### Search over biaxial strain in the (001) plane for a wanted band gap of SiGeC14 (Imm2)

Calculations with GFN1-xTB in tblite were used to find the biaxial strain in the (001) plane at which SiGeC14 (Imm2) has a band gap of 3.18 eV, within 0.02 eV. The answer has to be looked for among -1.5, 0, +1.5 and +3 %, since runs are possible at these settings only.

A first run was made at +3 % and gave 2.75 eV. Since the first run already used an extreme setting and its value came out too low, the search could only continue in one direction. The next run was made at 0 %, which gave 3.15 eV. The direction was right but the step too short, so the search went on to -1.5 %, which gave 3.19 eV. This lies within the tolerance, and the search was stopped after three runs. An interpolation between the runs places exactly 3.18 eV at about -1.13 %.

A complete list of the runs is given below, in chronological order.

```json
[
  {"strain (%)": 3, "band gap (eV)": 2.75},
  {"strain (%)": 0, "band gap (eV)": 3.15},
  {"strain (%)": -1.5, "band gap (eV)": 3.19}
]
```